The aim of this search is the share of Zn replaced by Hg that brings the transverse speed of sound of ZnSe (wurtzite) to 1.421 km/s within 0.040 km/s. All runs use MACE-MPA-0 in MACE. I have set up calculations at 0, 25, 50, 75 and 100 % only. Settings between these values are not possible.

At 100 % I get 1.298 km/s. First run: extreme setting, value too low. Remaining settings lie on one side. Run at 50 % gives 1.605 km/s. The linear estimate from the last two runs is about 80 %. At 75 %, the nearest setting I can use, the result is 1.401 km/s. Since this is within the tolerance, no further runs were needed.